Picking one of the crystals that contain silver by its volume per atom

We have 9 crystals that contain silver. We want one with a volume per atom of 24.71 Å³, give or take 0.50 Å³. Each candidate is calculated in turn, using PBEsol in Quantum ESPRESSO. The table below lists the mean atomic mass of each candidate. These values are already known.

| candidate | structure | mean atomic mass (u) |
|---|---|---|
| Ag5Br4F | I4/mmm | 88 |
| AgRu | Cmmm | 104 |
| NaAgO | P-43m | 49 |
| Ag4WMoO8 | F-43m | 60 |
| InAgSn | half-Heusler | 114 |
| Ni4CuAgSn2 | P4/mmm | 80 |
| NiCu2Ag | P-3m1 | 73 |
| CuAg2SbSe4 | Fmm2 | 90 |
| ZnGaAgPt | F-43m | 110 |

Among crystals that contain silver, a higher mean atomic mass mostly goes with a larger volume per atom. This guides our choice.

Our first calculation is for NiCu2Ag. It gives 12.53 Å³.

With the result below the target, the search moved to InAgSn, whose mean atomic mass is higher at 114 u, and obtained 25.05 Å³.

So this is the crystal that matches the target of 24.71 Å³. The search ends.